### Screening crystals of space group P-3m1 that contain ruthenium for a given elastic constant C12

The search covers 11 crystals of space group P-3m1 that contain ruthenium, with the goal of an elastic constant C12 of 421.6 GPa to within 5.0 GPa. Candidates are calculated one by one with MACE-MPA-0 as implemented in MACE. The table below lists the formation energy of each candidate, taken from earlier calculations.

| candidate | formation energy (eV/atom) |
|---|---|
| NiCu3Ru2 | 0.164 |
| Zr3HfRu2N6 | −0.792 |
| NiRu2 | 0.143 |
| TaNb2Ru9 | −0.141 |
| Ba3Ru2SnO9 | −1.988 |
| RuMo2Si6 | −0.130 |
| TiNb2Ru3 | −0.364 |
| Cu2Ru3 | 0.760 |
| TiTa2Ru3 | −0.467 |
| Co2RuSi6 | −0.406 |
| Pt2Ru3 | 0.646 |

Earlier results for crystals of space group P-3m1 that contain ruthenium show that those with a higher formation energy mostly have a higher elastic constant C12. This guides the choice of candidates.

The first candidate is Zr3HfRu2N6, whose elastic constant C12 comes out as 157.2 GPa.

The result lies below the target, so the search turns to Pt2Ru3, whose formation energy of 0.646 eV/atom is higher. Its calculated value is 271.9 GPa.

The value falls short of the target. The next choice is Cu2Ru3, which has a higher formation energy of 0.760 eV/atom, and the calculation gives 424.5 GPa.

Since this result is within the tolerance of the target value, the search among the candidates is complete.